The pressure required for Co3PtSi2Ge2 (Pm) to have a mean nearest-neighbour distance of 2.329 Å, within a tolerance of 0.002 Å, is found through a series of rev-vdW-DF2 calculations in CP2K. Runs can be carried out at 0, 3, 6 and 12 GPa, and at no other setting.

At 0 GPa, the initial run gives 2.341 Å. It is known that pressure usually brings the atoms closer together. As the result so far is too high, the search moves to 6 GPa, where the value is 2.318 Å.

Following a straight line through the two latest results leads to about 3.1 GPa. The nearest setting, 3 GPa, produces 2.329 Å. This satisfies the tolerance, which concludes the search.